To pin down the biaxial strain in the (001) plane at which Se (Pm-3m) had a mean nearest-neighbour distance of 2.73 Å, within 0.01 Å, a series of r2SCAN+D3(BJ) runs was made in GPAW. Only a fixed set of settings was available for the simulations: 0, +1.2, +2.4 and +3.6 %.

The first run, at +2.4 %, gave 2.76 Å. The value was above the target, but one run gave no direction, so the next was made at 0 %, giving 2.79 Å. Since the last step had gone the wrong way, a run at +3.6 %, on the opposite side, followed. It gave 2.73 Å. This result fell within the tolerance, so no further runs were needed. In all, the search took three runs.

The table below lists every run described above, in the order in which it was made.

```
strain (%)  mean nearest-neighbour distance (Å)
2.4                                        2.76
0                                          2.79
3.6                                        2.73
```